Dependence of the lattice parameter c of Co3RuSi8 (C2/m) on pressure

For Co3RuSi8 (C2/m), the pressure is sought at which the lattice parameter c equals 6.597 Å, with a tolerance of 0.003 Å. The values are obtained from calculations with PBEsol in VASP. Only the settings 0, 1.5, 3, 4.5 and 6 GPa are accessible to calculation.

At 0 GPa, the first run produces a value of 6.645 Å.

It is known that pressure usually shortens the lattice parameters. As the value at this stage is too high, the search proceeds to 3 GPa, which gives 6.614 Å.

A linear estimate based on the last two results places the target near 4.6 GPa. The run is therefore made at 4.5 GPa, the closest available setting, and yields 6.599 Å.

The value falls within the accepted tolerance, which brings the search to an end after three runs.